The aim is to find, among 10 crystals of three elements, one with an effective hole mass of 2.0 mₑ, within 0.1 mₑ. Candidates are calculated one after another with PBEsol in SIESTA. The crystal structures were relaxed beforehand with HSE06.

Earlier calculations give the minimum direct gap for each candidate, as listed below.

| candidate | structure | minimum direct gap (eV) |
|---|---|---|
| Sr5TeSe4 | I4/m | 2.70 |
| NbBiO4 | I4_1/a | 3.09 |
| CuBSe2 | I-42d | 1.67 |
| ScNbO4 | I4_1/a | 3.59 |
| SrSiO3 | cubic perovskite | 3.59 |
| VAg3Te4 | P-43m | 0.50 |
| HfSiO4 | I4_1/amd | 5.62 |
| LuNbO4 | I4_1/a | 3.82 |
| Ba3SnO4 | Amm2 | 2.36 |
| YVO4 | I4_1/amd | 2.96 |

In crystals of three elements, as earlier results show, the effective hole mass mostly rises with the minimum direct gap: a larger minimum direct gap goes with a larger effective hole mass. This guides the search.

First comes NbBiO4, with an effective hole mass of 1.3 mₑ. The result is below the target. A crystal with a larger minimum direct gap is next, LuNbO4 at 3.82 eV, and it gives 2.0 mₑ. That settles it: this is the crystal that was looked for.